Screening crystals of four elements for a target volume per atom

One of 14 crystals of four elements is wanted with a volume per atom of 11.260 Å³, within 0.200 Å³. Candidates are calculated one at a time with PBE, using the unnamed plane-wave code. What is known beforehand is the mean atomic mass of each crystal, listed in the table below.

```
candidate    structure  mean atomic mass (u)
Fe4NiPtB6         C2/m                 45.17
In3SbAsP        Cmc2_1                 95.35
Hf2TiNbSi4        Pmmm                 76.26
TiTaAlC          P-3m1                 66.95
Ba2ScSbO6        Fm-3m                 53.74
SrTi2SnO6          R32                 39.81
AlGaIn2O6           R3                 42.23
NiPdPt2Si4          Pm                 83.45
NiPd2Pt5Si8         Pm                 91.98
Ba2TaSbO6       P4/mmm                 67.34
Fe2Co2Ni3Pt       P4mm                 75.09
HfTa2Si3C6        P3m1                 58.06
La4Zr3HfO14       R-3m                 55.99
PtRu3SiGe3          Pm                 93.03
```

Past results for crystals of four elements suggest that a higher mean atomic mass mostly comes with a larger volume per atom. The search leans on that tendency when picking candidates.

To start with, In3SbAsP is calculated and gives 25.606 Å³.

Since the value is above the target, the search moves to a crystal with a lower mean atomic mass, namely AlGaIn2O6 (42.23 u), which gives 11.219 Å³.

That is within the tolerance, so this crystal is the one the search was looking for, found after two runs.